At which biaxial strain in the (001) plane does the minimum direct gap of SeC2S2N2 (Pnma) equal 3.89 eV, within 0.01 eV? HISS calculations in the unnamed plane-wave code are used to answer this. The crystal structures had been relaxed with r2SCAN+D3(BJ) before these calculations. Runs are available at 0, +1.2, +2.4 and +3.6 % and at no intermediate or further settings.

The run at 0 % is the first and gives 4.01 eV.

With the first run at the edge of the range giving too high a value, the search could only move in one direction. +2.4 % was therefore used next and gave 3.92 eV.

A linear estimate based on the last two runs gives +3.2 %. This is rounded to the nearest available setting, +3.6 %, which gives 3.89 eV.

Since this is close enough to 3.89 eV, the search is complete.